## Finding a crystal with a required ionisation energy among films with (010) faces

The task is to find, among 11 films with (010) faces, a crystal whose ionisation energy is 5.77 eV, allowing a deviation of 0.10 eV. We calculate the candidates one after another with PBE in Quantum ESPRESSO.

Before we begin, it is helpful to see the band gap of each candidate. The values in the table come from earlier calculations.

```
candidate	crystal structure	film	band gap (eV)
HfSnO4(010)	Cmmm	6.9 Å	2.61
SiGe5(010)	Imm2	18.2 Å, H-capped	0.46
Sb2Te2S(010)	C2/m	8.3 Å	1.04
Mg2TeS(010)	Cm	4.3 Å	3.00
BiSeI(010)	Pnma	8.4 Å	1.92
Si2Ge2SnC(010)	Cm	7.4 Å	0.30
Al2GaP3(010)	Cc	5.8 Å	0.46
Zn5Te2SeS2(010)	Imm2	6.2 Å	1.36
HfO2(010)	Pca2_1	5.1 Å	3.53
Si7Ge(010)	Cmm2	19.0 Å, H-capped	0.45
ScAlGaN3(010)	Imm2	8.8 Å	1.93
```

Earlier results for films with (010) faces show that those with a larger band gap mostly have a higher ionisation energy. We use this trend to guide our choice. We begin with Si2Ge2SnC(010). Its ionisation energy comes out as 4.58 eV. Because this is too low, the next run is for Zn5Te2SeS2(010), a crystal with a larger band gap (1.36 eV). It yields 5.11 eV. A linear estimate from the last two results suggests a band gap of roughly 2.68 eV. Among those left, HfSnO4(010) is the nearest, at 2.61 eV. Its result is 7.51 eV. A straight line through the last two results places the target at a band gap of about 1.70 eV. Of the remaining candidates, BiSeI(010) comes nearest, with 1.92 eV, and it gives 5.74 eV. Since the value lies within the tolerance, this is the crystal we set out to find. In total the search required four runs.